# Finding a crystal with a wanted minimum direct gap among crystals of space group R32

The question was which of 8 crystals of space group R32 has a minimum direct gap of 2.95 eV, within 0.30 eV. The minimum direct gap had to be calculated with GLLB-SC in GPAW for one candidate at a time. The structures were not relaxed in these calculations but had been relaxed with PBE before. The known values of mean atomic mass for the candidates are these:

```
candidate	mean atomic mass (u)
RbBe2BO3F2	22
CsBe2BO3F2	28
AlGaO3	29
SiO2	20
PbTiO3	61
KBe2BO3F2	17
ZnSnO3	46
AlBiO3	57
```

In earlier results for crystals of space group R32, the mean atomic masses and minimum direct gaps mostly move in opposite directions, a higher mean atomic mass going with a smaller minimum direct gap. I used this when choosing among the candidates.

The first candidate was RbBe2BO3F2, for which the minimum direct gap came out as 10.78 eV.

The result being too high, the next candidate was AlBiO3, which has a higher mean atomic mass (57 u). It gave 2.68 eV.

The search can stop here, as this crystal matches the target value, 2.95 eV.